We search for the strain along [100] under uniaxial stress that brings the uniaxial stress of Li5AgSO2 (P4/mmm) to 0.58 GPa, with a tolerance of 0.10 GPa. Each run uses optB88-vdW in SIESTA. The choice of settings is limited to -1.5, -0.75, +0.75 and +1.5 %.

The search begins at +1.5 %, with a result of 1.21 GPa. The value so far is too high. Since more stretching needs more tensile stress, the next run uses +0.75 %. It gives 0.61 GPa. This falls within the tolerance. The search is complete after two runs.